The question is at which pressure the lattice parameter a of HfO2 (Pnma) reaches 5.5462 Å, within 0.0010 Å. I answer it with PBE calculations in VASP 6.6.1. Keep in mind that the setup allows 0, 1.5, 3 and 4.5 GPa and nothing else.

I start at 3 GPa and get 5.5387 Å.

At this point the result is too low, and pressure usually shortens the lattice parameters. That points to 1.5 GPa, and the run there gives 5.5461 Å. That is within the tolerance, and the search stops here.